Screening crystals of space group I-42d for a target band gap

Candidates from 11 crystals of space group I-42d are calculated one by one with PBE+D3(BJ) in GPAW until one has a band gap of 3.5 eV within 0.1 eV. Prior to these calculations, the structures were relaxed with PBE. The table gives the known mean atomic mass of each candidate.

| candidate | mean atomic mass (u) |
|---|---|
| In2AsP | 84 |
| MgSiN2 | 20 |
| SnSe2 | 92 |
| BeSiAs2 | 47 |
| LiCuH2 | 18 |
| CdBi2S4 | 94 |
| BeSiN2 | 16 |
| InCuSe2 | 84 |
| AlAgSe2 | 73 |
| ZnBi2S4 | 87 |
| BeGeAs2 | 58 |

Among crystals of space group I-42d, a higher mean atomic mass has mostly gone with a smaller band gap in earlier results. The choice is guided by this.

AlAgSe2 comes first and gives 1.1 eV. A lower mean atomic mass should raise the result, so BeSiN2 (16 u) is calculated next, giving 3.5 eV. It is thus the crystal sought, identified after two runs.